Aim: to find the strain along [001] under uniaxial stress at which the density of Si3Ge2SnN8 (Pm) reaches 4.516 g/cm³, within 0.004 g/cm³. Method: PET-OMat-S calculations in UPET. The protocol allows calculations at -2, -1, 0, +1 and +2 % and at no intermediate or further settings.

Run 1, at 0 %, gives 4.474 g/cm³. The current result is too low. It is known that stretching a crystal usually lowers its density, so the search moves to -1 %, where the value is 4.495 g/cm³. Estimate (straight line through the last two runs): about -2.0 %. Next run at -2 %, nearest available. Result: 4.518 g/cm³. The result agrees with the target of 4.516 g/cm³ to within the tolerance, so the search is complete after three runs.